I now ask what pressure brings the minimum direct gap of Zn2GeSnN4 (Pc) to 0.952 eV, allowing a tolerance of 0.010 eV. To find out, I carried out a series of PBE+D3(BJ) calculations in SIESTA 5.4.2. I did not relax the structures with the method used for the properties but beforehand, with PBE. Calculations are available only at the following settings: 0, 2.5, 5 and 7.5 GPa.

The run at 7.5 GPa, with which I began, gives 1.161 eV. I began at one end of the range of settings, and the result there was too high. All remaining candidates lie on the opposite side, so the second run uses 5 GPa. It gives 1.098 eV.

On a linear estimate from the last two runs, the target lies at about -0.8 GPa. The next run was therefore at 0 GPa, which is as close as the settings allow, and it gives 0.958 eV. This meets the target of 0.952 eV within the tolerance, which concludes the search.